Task: find the biaxial strain in the (0001) plane at which the minimum direct gap of LaAl2BiO6 (R32) reaches 2.714 eV within 0.020 eV, using optB88-vdW calculations in VASP 6.6.1. Each structure was first relaxed with PBEsol. Only the settings 0, +1, +2 and +3 % are available for runs.

Start at 0 %, which gives 2.853 eV.

Since the first run, at an end setting, already gave a value that is too high, only one side is left. Next: +2 %, giving 2.672 eV.

Since the target falls between 0 % and +2 %, the run at +1 % follows and gives 2.764 eV.

Neither +1 % nor +2 %, adjacent settings whose results straddle 2.714 eV, is within the tolerance. The nearer result is that of +2 %, 2.672 eV, and interpolating between the two gives roughly +1.5 %.